Using the unnamed code with PBE, we search for the share of Sr replaced by Ba at which the density of Sr (bcc) equals 3.64 g/cm³ within 0.05 g/cm³. Calculations are possible at 0, 25, 50, 75 and 100 %, but not at any setting in between.

Starting at 0 %, we obtain 2.70 g/cm³. At the extreme setting the value is too low. With no setting further out to try, the search has to continue on the opposite side, and 25 % is the next candidate. Its result is 2.95 g/cm³. A linear estimate from the last two runs puts the target at about 94 %. The nearest setting we can use is 100 %, giving 3.61 g/cm³. The target of 3.64 g/cm³ is met within the tolerance, and the search ends here.